At which thickness of a hydrogen-capped film with (10-10) faces does SiC (wurtzite) have a band gap of 2.60 eV, within 0.05 eV? We answer this question with PBEsol calculations in GPAW. We first relax all structures with r2SCAN and then carry out the calculations on them. Only the settings 5.3, 8, 10.7 and 13.3 Å are open to us for calculations.

We begin with a run at 5.3 Å, which gives 3.48 eV. I start at one end of the range, and the result is too high. This leaves settings on one side only. With 10.7 Å, the value becomes 2.72 eV.

Since the last step brings us closer without reaching the target, we go on to 13.3 Å, which gives 2.57 eV. This meets the target of 2.60 eV within the tolerance, and the search finishes after three runs.